### Looking through crystals of space group P3m1 for a given Fermi velocity

We want a crystal with a Fermi velocity of 5.232 ×10⁵ m/s, give or take 0.100 ×10⁵ m/s, from a set of 14 crystals of space group P3m1. Each candidate gets its own PW91 calculation in SIESTA. All structures had been relaxed with PBEsol before these calculations. The candidates and their known mean atomic mass are as follows.

| candidate | mean atomic mass (u) |
|---|---|
| GaCuO2 | 41.32 |
| TiCo2Cu | 57.32 |
| VFeC | 39.60 |
| CoCuPt | 105.85 |
| InCuO2 | 52.59 |
| TaCo2Cu | 90.59 |
| Co2CuW | 91.31 |
| HfWCN | 97.09 |
| NbCo2Cu | 68.58 |
| TaNbN | 95.95 |
| FeCoPt | 103.29 |
| CoNiPt | 104.24 |
| HfWC | 124.78 |
| PtTeSe | 133.88 |

Earlier results for crystals of space group P3m1 show that those with a higher mean atomic mass mostly have a higher Fermi velocity. We use this to choose the next candidate.

Candidate one is FeCoPt, which gives 2.811 ×10⁵ m/s. That is below the target. A crystal with a higher mean atomic mass should help, so HfWC (124.78 u) is next, giving 2.234 ×10⁵ m/s. The result for HfWC moved away from the target, against the rule of thumb. So the mean atomic mass is not all that counts. Since the result is too low, we turn to PtTeSe, which has a higher mean atomic mass (133.88 u). It gives 5.234 ×10⁵ m/s. Found it after three runs. The search ends.